The aim is to identify, from 14 crystals of three elements, a crystal whose elastic constant C12 equals 49.91 GPa with a tolerance of 5.00 GPa. Candidates are calculated one after another with PET-MAD-S 1.6 in UPET. The table below gives the volume per atom of each candidate, taken from previous calculations.

```
candidate,structure,volume per atom (Å³)
CuBiCl4,R-3m,23.99
Mg3Hg2Te5,I-4m2,34.44
TiInRu2,P4/mmm,15.53
ZrTiC2,I4_1/amd,11.76
CdPtAs2,R3m,24.39
Ta2Nb3P5,R-3m,16.43
GeSnP2,I-42d,22.47
MgZr2Ti,P4/mmm,21.68
NaAuSe,P6_3/mmc,23.02
LuGaO3,R3,11.88
ScGaO3,R3,11.05
PtWGe2,Heusler,15.04
K4HgAs2,R-3m,38.11
Si4Ge3C,P-43m,17.98
```

In the case of crystals of three elements, earlier work shows that a larger volume per atom is largely associated with a lower elastic constant C12, and the search is steered accordingly.

1. We begin with TiInRu2, for which the elastic constant C12 is 89.71 GPa.
2. With the value too high, a larger volume per atom is sought, and GeSnP2 (22.47 Å³) is selected. It returns 51.28 GPa.

This crystal thus satisfies the target, and the search ends after two runs in total.